Among 10 crystals that contain nitrogen, we look for one whose longitudinal speed of sound is 5.0 km/s, to within 0.2 km/s. Each candidate is calculated separately with GFN1-xTB, using tblite.

For reference, we list the volume per atom of each candidate. These values come from earlier calculations.

```
candidate      structure  volume per atom (Å³)
B4PN3              P-43m                 7.383
YGa4InN6              Cm                12.636
Si2PbN4            I-42d                12.535
Ga3BiN4               Pm                14.392
Ti4MoN3         P6_3/mmc                11.539
B6As5N              P31m                11.679
Si5SnN8              I-4                10.915
Si5PbN8               Pm                12.345
ScAlGa6In4N12         Cm                13.801
Ga3SbN4               Pm                13.295
```

The choice is guided by what earlier results show for crystals that contain nitrogen. Within this group, a larger volume per atom mostly comes with a lower longitudinal speed of sound. We start the search with Si5SnN8 and obtain 8.3 km/s. That lies above the target, so we look for a larger volume per atom. The choice is Ga3SbN4, whose volume per atom is 13.295 Å³, and the result is 5.0 km/s. The result lies within the tolerance, which makes this the crystal sought. No further candidates need to be checked.